We sought the strain along [11-20] under uniaxial stress at which the volume per atom of Ge2As2Te5 (P-3m1) reaches 27.78 Å³, within 0.02 Å³, using rev-vdW-DF2 calculations in VASP 6.6.1. Runs can be carried out only at 0, +1, +2 and +3 %, with no intermediate settings.

The first run, at 0 %, gives 27.59 Å³.

It is known that stretching a crystal usually gives it more volume. As the value reached so far is too low, the search moves to the side this points to, where +2 % gives 27.78 Å³.

The target is met at +2 %, where we obtain 27.78 Å³, after a total of two runs.